# Adjusting biaxial strain in the (0001) plane to reach a set maximum zone-centre phonon frequency without LO shift in RhTe2 (CdI2 type)

At which biaxial strain in the (0001) plane would the maximum zone-centre phonon frequency without LO shift of RhTe2 (CdI2 type) come to 202.4 cm⁻¹, within 0.5 cm⁻¹? This was determined by PBEsol calculations in VASP. Only the settings -2.4, -1.2, 0, +1.2 and +2.4 % were available for the runs.

The first run, at 0 %, gave 197.5 cm⁻¹.

Being too low, the first result alone did not indicate which way to move. A second run at −2.4 % gave 202.3 cm⁻¹.

The tolerance was met at this point, and the search ended.